### Candidate search for a specified minimum optical phonon frequency among crystals of four elements

Among 11 crystals of four elements, a crystal with a minimum optical phonon frequency of 111.1 cm⁻¹, within 4.0 cm⁻¹, was sought. Candidates were calculated one after another using PBEsol+D3 in SIESTA. The following values of mean nearest-neighbour distance, one per candidate, came from earlier calculations.

```json
[
  {"candidate": "ZnCdSi2As4", "structure": "I-4", "mean nearest-neighbour distance (Å)": 2.4037},
  {"candidate": "Mg2AlCuSe4", "structure": "I-42m", "mean nearest-neighbour distance (Å)": 2.4430},
  {"candidate": "ZnCd3SeS3", "structure": "R3m", "mean nearest-neighbour distance (Å)": 2.3929},
  {"candidate": "Cd5TeSe2S2", "structure": "I-4m2", "mean nearest-neighbour distance (Å)": 2.5687},
  {"candidate": "SiBPN4", "structure": "R3", "mean nearest-neighbour distance (Å)": 1.5029},
  {"candidate": "GaSbTeSe2", "structure": "R3m", "mean nearest-neighbour distance (Å)": 2.7406},
  {"candidate": "CdHgSeS", "structure": "P3m1", "mean nearest-neighbour distance (Å)": 2.5252},
  {"candidate": "Mg2HgTe2Se", "structure": "I-4m2", "mean nearest-neighbour distance (Å)": 2.6898},
  {"candidate": "InBiTeSe2", "structure": "R3m", "mean nearest-neighbour distance (Å)": 2.8504},
  {"candidate": "ZnIn2SnO6", "structure": "R3", "mean nearest-neighbour distance (Å)": 2.0625},
  {"candidate": "Ca2ZnCl2O2", "structure": "I4/mmm", "mean nearest-neighbour distance (Å)": 2.2973}
]
```

Among crystals of four elements, a larger mean nearest-neighbour distance had mostly gone with a lower minimum optical phonon frequency in earlier results, and the choice was guided by this. ZnCd3SeS3 was calculated first and gave 43.6 cm⁻¹. The value was too low. The search moved to a smaller mean nearest-neighbour distance with ZnIn2SnO6 (2.0625 Å), which gave 122.5 cm⁻¹. Since the last result exceeded the target, Ca2ZnCl2O2 was tried next, as its mean nearest-neighbour distance of 2.2973 Å was larger. It gave 109.0 cm⁻¹. This crystal was accepted as the one sought, which ended the search.